Screening sheets that contain tin by their minimum direct gap

We search among 12 sheets that contain tin for one whose minimum direct gap equals 0.625 eV to within 0.080 eV. Each candidate is calculated in turn, using PBEsol in GPAW.

The mean nearest-neighbour distance of every candidate is already known from earlier calculations, as the following table shows.

```
candidate	mean nearest-neighbour distance (Å)
BaSn3O4	2.1862
Sn4TeSeS2	2.6592
GeSnS2	2.4643
GeSnSb4S8	2.6610
SnPbO2	2.2529
Pt3SnS8	2.3967
ZnSnO2	2.0483
HfSn3S8	2.5578
TiSn3S8	2.5079
ZrSn3S8	2.5552
SnPbCl4	2.8512
Hf2SnS6	2.5138
```

Among sheets that contain tin, a larger mean nearest-neighbour distance has mostly gone together with a smaller minimum direct gap in earlier results, and the search uses this to decide which candidate to try.

Our first calculation is for Pt3SnS8, and it returns a minimum direct gap of 1.643 eV.

Since the value lies above the target, we turn to a crystal with a larger mean nearest-neighbour distance, namely GeSnSb4S8 with 2.6610 Å, and obtain 0.674 eV.

This crystal is therefore the one the search was looking for.